The question here is at which pressure the density of NbSiC2 (P6_3mc) comes to 5.072 g/cm³, to within 0.020 g/cm³. Calculations with PBEsol in the unnamed code are used to find it. The settings open to us are limited to 0, 5, 10 and 20 GPa, so only these can be considered.

We begin at 0 GPa, which gives 4.944 g/cm³. We know that pressure raises the density. With the current value too low, this points to 10 GPa as the next setting, and the run there gives 5.175 g/cm³. If we draw a straight line through the last two results, it meets the target near 5.5 GPa. We therefore run at 5 GPa, the closest available setting, and obtain 5.064 g/cm³. This value is close enough to the target, so the search is finished.